We look for the pressure at which Rb2S (antifluorite) has a band gap of 3.928 eV. A difference of 0.020 eV is allowed. The runs use G0W0@PBEsol in VASP 6.6.1. We did not relax the structures again. They had been relaxed with PBEsol before. We can only run the calculation at 0, 2, 4 and 6 GPa. No other settings are available.

At 0 GPa, the first run gives 3.601 eV.

We started at an extreme setting. The value there is too low. This leaves settings on one side only. Next comes 2 GPa, with a result of 3.791 eV.

A linear estimate puts the target at about 3.4 GPa. We choose the nearest setting, 4 GPa. The run gives 3.919 eV.

This is close enough to 3.928 eV. The search ends after three runs.